The aim is a Young's modulus of 159 GPa (within 5 GPa) among 8 crystals of space group R3m. rev-vdW-DF2 calculations in VASP 6.6.1 treat one candidate at a time. Earlier calculations give the mean nearest-neighbour distance of each candidate, as listed below.

| candidate | mean nearest-neighbour distance (Å) |
|---|---|
| HgSnS2 | 2.6073 |
| BN | 1.4495 |
| GeSnTeS | 2.8065 |
| BiSbSe3 | 2.8850 |
| WO2 | 2.0512 |
| WSe2 | 2.5461 |
| Al2SeS | 2.3951 |
| In2TeSe | 2.7696 |

Within crystals of space group R3m, previous results link a larger mean nearest-neighbour distance mostly to a lower Young's modulus. The next candidate is chosen with this in mind.

For Al2SeS, the first candidate, the calculated Young's modulus is 49 GPa.

Next is BN, whose mean nearest-neighbour distance of 1.4495 Å is smaller. Its result is 236 GPa.

A larger mean nearest-neighbour distance is needed, and WO2 (2.0512 Å) is calculated next, returning 158 GPa.

This crystal is the one sought, and the search ends after three runs.